We look for the biaxial strain in the (100) plane that brings the volume per atom of MgSiAs2 (I-42d) to 22.69 Å³, within 0.06 Å³, using PBEsol calculations in GPAW. Each candidate setting must come from this list: -4.5, -3, -1.5 and 0 %.

Starting at 0 %, we get 23.40 Å³. The current value is too high. It is known that stretching a crystal usually gives it more volume, so the search shifts to −3 % and finds 22.66 Å³. This result lies close enough to the target of 22.69 Å³, and the search ends after two runs. An interpolation between the runs places exactly 22.69 Å³ near −2.88 %.